Calculations with PBEsol, performed with CP2K, are used to establish at which biaxial strain in the (11-20) plane the mean nearest-neighbour distance of Zr2TaNbN4 (P-6m2) comes to 2.216 Å within 0.001 Å. The settings open to calculation are restricted to -0.75, 0, +0.75 and +1.5 %.

At 0 %, the first run yields 2.212 Å. Because the current result is too low and stretching a crystal usually moves its atoms apart, the search proceeds to +0.75 %. The value found there is 2.216 Å. The deviation from the target of 2.216 Å is within the tolerance, so the search stops here, after two runs in all.